**Target band gap across crystals of two elements**

Target: a band gap of 1.45 eV, within 0.20 eV. Candidates: 11 crystals of two elements. Method: PBEsol+D3 in GPAW, one candidate per run. The crystal structures were relaxed beforehand with r2SCAN+D3(BJ).

The table lists the known mean atomic mass of each candidate.

| candidate | mean atomic mass (u) |
|---|---|
| BeS (P-3m1) | 20.54 |
| AsI3 (R-3) | 113.91 |
| BeTe (P-3m1) | 68.31 |
| InSe (P6_3/mmc) | 96.90 |
| H2O (I4_1/amd) | 6.00 |
| As2Se3 (C2/m) | 77.35 |
| HgS (Pnma) | 116.33 |
| BrF3 (Cmc2_1) | 34.22 |
| H4C5 (P2_1/c) | 7.12 |
| SnS2 (CdI2 type) | 60.94 |
| PbI2 (P6_3mc) | 153.67 |

The choice draws on earlier results for crystals of two elements: there, a higher mean atomic mass usually comes with a smaller band gap.

1. Candidate one is BrF3, at 2.19 eV.
2. Since the result lies above the target, SnS2 comes next, with a higher mean atomic mass of 60.94 u. Its value is 1.34 eV.

The target is met by SnS2, at 1.34 eV, after two runs.